This section determines the pressure at which Mn6NiIrN2 (P4/mmm) attains a volume per atom of 9.709 Å³, within 0.010 Å³, using LDA calculations carried out in GPAW. Calculations are available at 0, 2.5, 5 and 10 GPa and at no other settings.

A first calculation is made at 0 GPa and returns 9.783 Å³. With the current result too high, the next step follows from the fact that pressure lowers the volume per atom. That step is 2.5 GPa, and its value is 9.712 Å³. That is close enough to the target of 9.709 Å³, so no further run is needed.